Take 10 crystals of three elements. We look for a band gap of 1.057 eV, with a tolerance of 0.100 eV. We calculate one crystal after another with HSE06@PBE in GPAW. Before these calculations, the crystal structures had been relaxed. The method for that was PBE+D3(BJ).

We do know the mean atomic mass of every candidate. The table lists it:

<table>
<tr><th>candidate</th><th>structure</th><th>mean atomic mass (u)</th></tr>
<tr><td>Mg2PbBr6</td><td>R3m</td><td>81.7</td></tr>
<tr><td>HfBrN</td><td>Pmmn</td><td>90.8</td></tr>
<tr><td>Sb4Se5S</td><td>Pmn2_1</td><td>91.4</td></tr>
<tr><td>Cd2BrCl3</td><td>P3m1</td><td>68.5</td></tr>
<tr><td>BiSbTe3</td><td>P2_1/m</td><td>142.7</td></tr>
<tr><td>SbSI</td><td>Pnma</td><td>93.6</td></tr>
<tr><td>CdPb3O4</td><td>P4mm</td><td>99.8</td></tr>
<tr><td>Bi2Se2O</td><td>P4/nmm</td><td>118.4</td></tr>
<tr><td>W4Se7S</td><td>Cm</td><td>110.0</td></tr>
<tr><td>Be3CS</td><td>P3m1</td><td>14.2</td></tr>
</table>

Earlier results for crystals of three elements show a trend. Those with a higher mean atomic mass mostly have a smaller band gap. We use this to guide the choice.

First up is SbSI, which gives 2.226 eV. Too high. We move to Bi2Se2O, whose mean atomic mass is higher at 118.4 u. That gives 1.014 eV. This meets 1.057 eV within the tolerance. So the search has found its crystal.